We want to find the pressure at which the lattice parameter c of HfSn3F10 (Pmmm) comes to 7.41 Å, to within 0.01 Å, using PET-OMAD-S calculations in UPET. The calculations can be done at 0, 3, 6, 9 and 12 GPa and at no other settings.

At 6 GPa, the starting point, the result is 7.36 Å. Our current value was too low. Physics helps here: pressure usually shortens the lattice parameters. That fixes the side of the next setting, 3 GPa, and the run there gave 7.41 Å. That meets the target of 7.41 Å within the tolerance, which ends the search after two runs.